The question here is which biaxial strain in the (0001) plane sets the density of MgZn2O3 (P3m1) to 4.49 g/cm³, within 0.01 g/cm³, and we answer it with PBE calculations in VASP. Calculations are possible at 0, +0.75, +1.5 and +2.25 % and at no intermediate or further settings.

The first run, at 0 %, gives 4.56 g/cm³.

The value so far is too high. Since stretching a crystal usually lowers its density, the next run moves to +1.5 %, which gives 4.49 g/cm³. With this value inside the tolerance, no further run is needed.